Using CP2K with PBE+D3(BJ), we calculate the ionisation energy of 14 films with (11-20) faces, one at a time, until one reaches 6.361 eV within 0.070 eV. We used structures previously relaxed at the PBE level. We start from the band gap of the candidates, as found in earlier calculations.

```
candidate           crystal structure                   film  band gap (eV)
GaInAs2(11-20)                   P3m1                  6.3 Å          0.905
In2BAs3(11-20)                   P3m1                  8.1 Å          0.622
In2AsP(11-20)                     R3m                  6.4 Å          0.629
GaAlSb2(11-20)                    R3m                  4.4 Å          1.175
AlBN2(11-20)                        –  9 Å, N at the surface          2.454
MgZn2O3(11-20)                   P3m1                  4.9 Å          1.889
GaIn4Sb5(11-20)                   R3m                  9.3 Å          0.671
BaMgC2O6(11-20)                  R-3m                  5.1 Å          3.931
Al2Ga3As3P2(11-20)                R3m                  8.0 Å          1.147
GeSn4C3(11-20)                    R3m                  7.5 Å          0.399
AlSb(11-20)                  wurtzite                  8.8 Å          1.288
AlGaO3(11-20)                     R-3                  4.9 Å          1.944
GaInSb2(11-20)                    R3m                  9.1 Å          0.635
KSbO3(11-20)                      R-3                  8.2 Å          2.077
```

For films with (11-20) faces, earlier results suggest that the ionisation energy is mostly higher where the band gap is larger, and the search follows this trend. Starting with GaAlSb2(11-20), we obtain an ionisation energy of 4.970 eV. The value is too low, and AlBN2(11-20), having a larger band gap of 2.454 eV, is therefore examined. It gives 5.006 eV. The result is below the target. Next is BaMgC2O6(11-20), with a larger band gap of 3.931 eV, giving 6.344 eV. With this result the crystal meets the target of 6.361 eV, and we stop after three runs.